From a set of 10 crystals of space group P2_1, a crystal with a minimum direct gap of 3.8 eV, allowing a deviation of 0.1 eV, is to be found. Each candidate is calculated individually in Quantum ESPRESSO at the PBEsol level.

The mean nearest-neighbour distance of each candidate, known from earlier calculations, is listed below.

```
candidate,mean nearest-neighbour distance (Å)
AlPO4,1.57
Li2H2SeO5,1.51
YTaO4,2.04
SiO2,1.62
YAlInN3,2.00
AlInBN3,1.73
ZrSiO4,1.79
ScTaO4,2.01
FePdAs2Se2,2.35
SiGeN2O,1.70
```

Candidates are selected using a trend found in earlier results for crystals of space group P2_1: those with a larger mean nearest-neighbour distance mostly have a smaller minimum direct gap.

1. The first candidate is YAlInN3, for which a minimum direct gap of 2.2 eV is obtained.
2. A smaller mean nearest-neighbour distance is sought in the next candidate because the last result lies below the target. This leads to SiGeN2O, with 1.70 Å, which gives 3.8 eV.

The target is thereby met within the tolerance, and this crystal is taken as the one looked for.